At which biaxial strain in the (110) plane does the density of YInF6 (P4/mmm) come to 3.417 g/cm³, within 0.005 g/cm³? This is found out here by a series of calculations with r2SCAN+SOC, carried out in the unnamed code. The choice of settings is limited, since a run can be set up only at -1.5, -0.75, 0, +0.75 and +1.5 %.

The first run is made at 0 %, and a value of 3.440 g/cm³ is obtained. A value that is too high has been obtained. As stretching a crystal usually lowers its density, the next run is made at +1.5 %. This run yields 3.388 g/cm³.

The next setting is found with a straight line through the last two runs, which meets the target at about +0.66 %. At +0.75 %, the nearest setting available, a value of 3.414 g/cm³ is obtained. The difference from the target, 3.417 g/cm³, is now within the tolerance, so the search can be ended.

All runs described above are listed in the table below, in the order in which they were made.

```
strain (%)	density (g/cm³)
0	3.440
1.5	3.388
0.75	3.414
```